Here the pressure is varied until the lattice parameter c of BiFeO3 (R3c) lies within 0.0200 Å of 13.3834 Å. Every run uses PBEsol+U and the program SIESTA 5.4.2. Only the settings 0, 1.5, 3, 4.5 and 6 GPa can be computed. Intermediate values are not available.

Starting at 1.5 GPa, the result is 13.6195 Å.
It is known that pressure usually shortens the lattice parameters. With the present result too high, that points us towards 4.5 GPa, and the calculation there gives 13.4533 Å.
Drawing a straight line through the two most recent results, we expect the target near 5.8 GPa. We therefore run at 6 GPa, the closest setting to hand, and obtain 13.3771 Å.
That result is close enough to the target of 13.3834 Å, and the search ends after three runs.